## Tuning the density of states near the Fermi level of VW (Cmmm) through the biaxial strain in the (001) plane

Our aim is to find the biaxial strain in the (001) plane at which VW (Cmmm) has a density of states near the Fermi level of 0.910 states/eV per atom, within 0.004 states/eV per atom. To this end we carry out a series of PBE calculations in FLEUR. Here the choice is limited: a run can be performed at -4.5, -3, -1.5 and 0 %, and at no other setting.

We begin at −1.5 %, where the calculation yields 0.901 states/eV per atom.

We are below the target and need a second point to see which way to go. At −4.5 % the calculation gives 0.787 states/eV per atom.

Having gone the wrong way with the last step, we now run at 0 %, on the other side, and obtain 0.910 states/eV per atom.

That falls within the tolerance, so no further runs are needed, and the search is complete after three runs.